Here are 12 crystals with the zinc-blende structure. We want one whose band gap comes to 0.79 eV, within 0.10 eV. Candidates are calculated one after another with PBEsol+D3(BJ) in SIESTA 5.4.2. We already know the mean atomic mass of all candidates. Here it is:

```
candidate  mean atomic mass (u)
CdSe                       95.7
HgTe                      164.1
CdTe                      120.0
BN                         12.4
SnC                        65.4
CuCl                       49.5
AlN                        20.5
GaSb                       95.7
GaN                        41.9
InSb                      118.3
InN                        64.4
AlSb                       74.4
```

The choice of candidates draws on a trend seen in crystals with the zinc-blende structure. There, a higher mean atomic mass mostly goes with a smaller band gap.

The first calculation is for BN. It yields 4.40 eV. That is too high, so the next candidate should have a higher mean atomic mass. The choice is InSb, whose mean atomic mass is 118.3 u. It gives 0.00 eV. This is below the target. A candidate with a lower mean atomic mass should help, and CdSe has one, at 95.7 u. Its result is 0.69 eV. The result falls within the tolerance. This is the crystal the search set out to find.